## Search over biaxial strain in the (001) plane for a target mean nearest-neighbour distance in In4BP5 (Cm)

This section follows a search for the biaxial strain in the (001) plane that brings the mean nearest-neighbour distance of In4BP5 (Cm) to 2.3144 Å, with a tolerance of 0.0020 Å, based on r2SCAN runs in VASP. Runs are available at -2, -1, 0, +1 and +2 % and at no other settings, which means the setting in question can only be one of these.

A first calculation at 0 % yields 2.3300 Å. It is known that stretching a crystal usually moves its atoms apart. With the current value too high, this pointed the search toward -1 %, and the run there gave 2.3224 Å.

A straight line through the last two runs reaches the target at about -2.1 %, so the nearest available setting, -2 %, is taken next and gives 2.3140 Å. That is close enough to 2.3144 Å to fall within the tolerance, and no further runs were needed.